The aim is to find, among 11 crystals of space group P-4m2, a crystal whose Debye temperature is 206.1 K to within 10.0 K. Each candidate is calculated in turn with PET-MAD-S 1.6 using UPET.

The candidates and their mean nearest-neighbour distances, as obtained in earlier calculations, are as follows:

| candidate | mean nearest-neighbour distance (Å) |
|---|---|
| In3AgSb2Te2 | 2.8108 |
| GaInSb2 | 2.7168 |
| InCuSe2 | 2.4726 |
| Al3Ga3Cd2 | 2.9305 |
| In4Sb3P | 2.7411 |
| MgHgS2 | 2.4835 |
| Sr2CdSe2F2 | 2.5668 |
| Hg4Te3S | 2.7561 |
| Si3Ge | 2.3702 |
| LiIn3Sb2Te2 | 2.7947 |
| YAlN2 | 2.0288 |

For crystals of space group P-4m2, earlier results show that the Debye temperature is mostly lower where the mean nearest-neighbour distance is larger, so the search follows that trend.

The search begins with YAlN2, for which the Debye temperature is 435.0 K. That is too high, so the next candidate should have a mean nearest-neighbour distance that is larger: Sr2CdSe2F2, with 2.5668 Å. It gives 278.3 K. A linear estimate from the last two results points to a mean nearest-neighbour distance of roughly 2.8147 Å. The nearest remaining crystal is In3AgSb2Te2 (2.8108 Å), and its result is 165.2 K. Drawing a straight line through the two most recent results suggests a mean nearest-neighbour distance near 2.7226 Å, so the next candidate is GaInSb2, with 2.7168 Å, which yields 216.8 K. Following a linear estimate based on the last two results, a mean nearest-neighbour distance near 2.7363 Å should hit the target. Among the candidates left, In4Sb3P (2.7411 Å) is nearest and gives 212.4 K. This is the crystal we were looking for, so the search stops here.